Among 13 crystals that contain aluminium, we look for one with an effective electron mass of 0.963 mₑ, within 0.030 mₑ, calculating the effective electron mass with PBEsol in VASP 6.6.1 for one candidate at a time. We used structures that had previously been relaxed with PBE. Earlier calculations give the band gap for every candidate, as summarised in the following table.

```json
[
  {"candidate": "LaSc2AlO6 (P3m1)", "band gap (eV)": 3.0},
  {"candidate": "YAl2InN4 (P-42m)", "band gap (eV)": 1.2},
  {"candidate": "AlGa4In3P8 (Pm)", "band gap (eV)": 0.9},
  {"candidate": "SrAl2SnO6 (R3)", "band gap (eV)": 2.1},
  {"candidate": "AlBiSe3 (R3c)", "band gap (eV)": 1.0},
  {"candidate": "Al2GeSnO6 (R3)", "band gap (eV)": 1.0},
  {"candidate": "YSc2Al2GaN6 (C2)", "band gap (eV)": 1.1},
  {"candidate": "ScAlAs2 (R3m)", "band gap (eV)": 1.3},
  {"candidate": "ScAl2GaB2N6 (Cm)", "band gap (eV)": 2.6},
  {"candidate": "YAlO3 (C2/m)", "band gap (eV)": 3.9},
  {"candidate": "AlGaInN3 (P3m1)", "band gap (eV)": 0.8},
  {"candidate": "AlGaSe3 (Cc)", "band gap (eV)": 1.2},
  {"candidate": "CaHfAl2O6 (R32)", "band gap (eV)": 3.7}
]
```

Earlier work on crystals that contain aluminium shows that their band gap and effective electron mass mostly rise together: a larger band gap tends to mean a larger effective electron mass. This informs our choice.

The search starts with Al2GeSnO6, which gives 0.662 mₑ.

Being below the target, this calls for a candidate with a larger band gap. ScAlAs2, at 1.3 eV, gives 0.910 mₑ.

Since the value is too low, the next candidate should have a larger band gap. We chose SrAl2SnO6, with 2.1 eV, and found 0.335 mₑ.

The rule of thumb fails for SrAl2SnO6, whose result moved away from the target. The band gap is clearly not all that counts, but we keep going. Since the value is too low, the next candidate should have a larger band gap. We chose YAlO3, with 3.9 eV, and found 0.946 mₑ.

This is close enough to 0.963 mₑ to satisfy the tolerance, and we take this crystal as the result.